A search among oxygen interstitials for a crystal with a given defect formation energy

The task is to find, among 13 oxygen interstitials, a crystal with a defect formation energy of -2.7 eV to within 0.2 eV. Each candidate is calculated in turn with LDA in CP2K. The candidates and their maximum shifts of a host atom, known from earlier calculations, are listed below.

| candidate | crystal structure | defect | max. shift of a host atom (Å) |
|---|---|---|---|
| K3I2Cl | C2/m | O interstitial, +2.4% biaxial strain in the (11-20) plane, cell of 25 atoms | 0.74 |
| ZnAl2S4 | spinel | O interstitial, cell of 29 atoms | 0.71 |
| GaP | zinc blende | O interstitial, cell of 33 atoms | 0.47 |
| Ag2O | P4_2/nnm | O interstitial, +1.5% biaxial strain in the (001) plane, cell of 25 atoms | 0.49 |
| Al4AsP3 | I-42m | O interstitial, −0.5% biaxial strain in the (001) plane, cell of 41 atoms | 0.43 |
| Mg2H2O3 | P-3m1 | O interstitial, cell of 29 atoms | 1.08 |
| Se | P3_121 | O interstitial, cell of 28 atoms | 0.47 |
| MgIn2S4 | spinel | O interstitial, cell of 29 atoms | 0.47 |
| C | R-3m | O interstitial, cell of 33 atoms | 0.17 |
| Si | R-3m | O interstitial, −2% biaxial strain in the (111) plane, cell of 33 atoms | 0.41 |
| Si3Ge3N8 | C2 | O interstitial, cell of 29 atoms | 0.52 |
| BiBrO | P4/nmm | O interstitial, cell of 25 atoms | 0.74 |
| Al | fcc | O interstitial, cell of 28 atoms | 0.14 |

Earlier results for oxygen interstitials show that those with a larger maximum shift of a host atom mostly have a higher defect formation energy, and this guided the choice of candidates.

Starting with the O interstitial in Al, the calculated defect formation energy is -4.0 eV.

To raise the result, we choose a crystal with a larger maximum shift of a host atom, the O interstitial in Si at 0.41 Å, which gives -2.8 eV.

Since this result lies within the tolerance, the crystal is the one sought, and no further candidates were needed.